### Tuning the phonon-limited hole mobility at 300 K of GaAs (zinc blende) by pressure

For GaAs (zinc blende), the pressure is varied until the phonon-limited hole mobility at 300 K is within 8.00 cm²/(V s) of 551.69 cm²/(V s). The runs use PBEsol in Quantum ESPRESSO 7.5. Mobilities combine HSE06 bands (VASP) with GGA electron–phonon couplings (Quantum ESPRESSO). The available settings are limited to 0, 2, 4, 6 and 8 GPa.

A first run at 6 GPa yields 515.28 cm²/(V s). A second run at 8 GPa is needed to establish the direction, since the first value is too low. It gives 553.25 cm²/(V s). This run is within the tolerance. No further settings are tried.